Finding the pressure that gives MgF2 (rutile) a target mean nearest-neighbour distance

The question is which pressure gives MgF2 (rutile) a mean nearest-neighbour distance of 1.9812 Å, within 0.0030 Å. Runs at several settings with PBE in SIESTA answer it. For reference, the available settings are 0, 2, 4 and 6 GPa, and no others.

The first run, at 0 GPa, gives 2.0316 Å. The current value is too high. From physics, pressure usually brings the atoms closer together, so the search steps to 2 GPa. This gives 2.0112 Å. The value moved toward the target but did not reach it. Going further, to 4 GPa, gives 1.9947 Å. A linear estimate based on the two most recent runs points to about 5.6 GPa. Running at the nearest setting, 6 GPa, gives 1.9809 Å. With this, the target of 1.9812 Å is reached within the tolerance, and no further runs are needed.